We look for a crystal among 12 crystals with the rock-salt structure that contain nitrogen whose volume per atom is 8.686 Å³, to within 0.200 Å³. Candidates are calculated one by one with CHGNet 0.3.0 in the chgnet package. The mean atomic mass of each candidate is already known and is listed below.

```
candidate  mean atomic mass (u)
FeN                          35
LaN                          76
NbN                          53
VN                           32
GaN                          42
BN                           12
InN                          64
AlN                          20
CrN                          33
MoN                          55
HfN                          96
ZrN                          53
```

The choice is guided by what earlier results show for crystals with the rock-salt structure that contain nitrogen: where the mean atomic mass is higher, the volume per atom is mostly larger as well.

First we calculate LaN, which gives 18.573 Å³. The result lies above the target, so the search moves to a lower mean atomic mass. BN, at 12 u, gives 5.577 Å³. From a linear estimate based on the last two results, the target should lie at a mean atomic mass of roughly 27 u. We take VN, whose mean atomic mass of 32 u is nearest, and get 8.783 Å³. The search therefore ends with this crystal.